Goal: a minimum direct gap of 0.73 eV, within 0.06 eV, among 12 crystals that contain arsenic. Candidates are run singly with LDA in SIESTA 5.4.2. The candidates and their volumes per atom, from earlier calculations:

```
candidate	structure	volume per atom (Å³)
B3SbAs2	P3m1	14.991
Al2GaAs2P	P3m1	21.780
Nb2SbAsO8	P1	12.360
ScNiAs	half-Heusler	15.519
CsZn4AsP2	P4/mmm	20.403
Al2BiAs	P-4m2	26.816
CdSiAsP	I2_12_12_1	21.728
AlIn3As2P2	C2	24.925
Al4As3P	R3m	22.048
Zn2AsI	R3m	25.790
Ga4As3P	Amm2	21.851
HfTiAs2Br2	Pm	22.672
```

Earlier results for crystals that contain arsenic mostly pair a larger volume per atom with a smaller minimum direct gap. The next candidate is chosen on that basis.

1. Candidate one, B3SbAs2, yields 1.78 eV.
2. Al4As3P follows, chosen for its larger volume per atom of 22.048 Å³. Result: 2.09 eV.
3. Al4As3P does not follow the rule of thumb. Its result moved away from the target, so volume per atom alone does not decide. Al2BiAs follows, chosen for its larger volume per atom of 26.816 Å³. Result: 0.15 eV.
4. From a straight line through the last two points, the target lies at a volume per atom of roughly 25.391 Å³. Zn2AsI, with 25.790 Å³, comes closest and gives 0.31 eV.
5. A straight line through the last two results puts the target at a volume per atom of about 23.097 Å³. Closest among those left is HfTiAs2Br2 (22.672 Å³), which gives 0.94 eV.
6. Linear estimate: volume per atom near 23.711 Å³. The nearest remaining candidate, AlIn3As2P2 at 24.925 Å³, gives 0.73 eV.

This is close enough to 0.73 eV. The crystal sought has been found after six runs.